At which biaxial strain in the (10-10) plane does the volume per atom of TaNbC2 (P-6m2) reach 11.29 Å³, within 0.03 Å³? This question is answered by calculations with PBE in GPAW. Runs are available at -1.2, 0, +1.2 and +2.4 % and at no other settings.

A first calculation is made at 0 %. The result is 11.47 Å³. Because the current value is too high and stretching a crystal usually gives it more volume, the setting is moved accordingly. The run at -1.2 % gives 11.28 Å³. The result falls within the tolerance, and the search stops after two runs. By interpolation, the setting giving exactly 11.29 Å³ is about -1.14 %.